The target is a volume per atom of 15.705 Å³ ± 0.040 Å³ for ZrTaCu2 (P4mm). The pressure is varied, and each setting is evaluated with PBE in SIESTA. Runs can be carried out at 0, 2, 4 and 6 GPa and at no other settings.

The first run, at 0 GPa, gave 16.181 Å³. As the result is too high and pressure lowers the volume per atom, the search was moved accordingly. With 2 GPa, 15.977 Å³ was obtained. From a straight line through the last two points, the target is expected at approximately 4.7 GPa, so the nearest available setting, 4 GPa, was used next, giving 15.789 Å³. The step was too small. A run further along, at 6 GPa, resulted in 15.610 Å³. Between 4 GPa and 6 GPa, two adjacent settings, the target of 15.705 Å³ is crossed, but neither result is close enough to it. The nearest value is 15.789 Å³, for 4 GPa. By linear interpolation, the target would be reached at about 4.9 GPa.